At which biaxial strain in the (001) plane does the in-plane stress of Na2PtO2 (Immm) come to 2.369 GPa, within 0.400 GPa? This was determined from PET-OMAD-S calculations performed in UPET 0.3.1. Runs are available at -2.4, -1.2, +1.2 and +2.4 % and at no other settings.

We began at +2.4 %, which yielded 4.146 GPa. The next setting, -1.2 %, was selected on physical grounds: the value so far was too high, and more stretching needs more tensile stress. This run gave -1.738 GPa.

From a linear estimate through the last two runs, the target should be reached at roughly +1.3 %. At +1.2 %, the closest accessible setting, the value was 2.128 GPa. The result is within the tolerance, and no further runs were needed. In total the search took three runs.